# GaCuS2 (I-42d): search over thickness of a film with (110) faces for a target minimum direct gap

The question was at which thickness of a film with (110) faces the minimum direct gap of GaCuS2 (I-42d) came to 2.152 eV, within 0.050 eV. This was answered by LDA calculations in GPAW 26.7.0. Structures used here came from an earlier relaxation with PBE. Settings available for the runs: 3.8, 5.7, 7.6 and 9.5 Å. Nothing in between could be run.

Started at 9.5 Å. Result: 1.121 eV. The result of the first run, made at an end of the range of settings, was too low. That left only the settings on one side. 5.7 Å was tried next and gave 1.389 eV. The change went toward the target but did not reach it. A run further on, at 3.8 Å, gave 2.123 eV. The search ended here, since the result was inside the tolerance. Total: three runs.